Tuning the in-plane stress of Te4Se5 (P1) by biaxial strain in the (100) plane

Task: find the biaxial strain in the (100) plane at which Te4Se5 (P1) has an in-plane stress of −0.435 GPa (tolerance 0.100 GPa). Calculations are run with PBEsol in GPAW. The available settings are limited to -1.5, -0.75, +0.75 and +1.5 %.

The first run is made at +0.75 %. Result: 0.471 GPa.

Because more stretching needs more tensile stress, and the value obtained so far is too high, the search was moved to −0.75 %. This run gave −0.483 GPa.

This meets the target of −0.435 GPa within the tolerance. No further runs were made.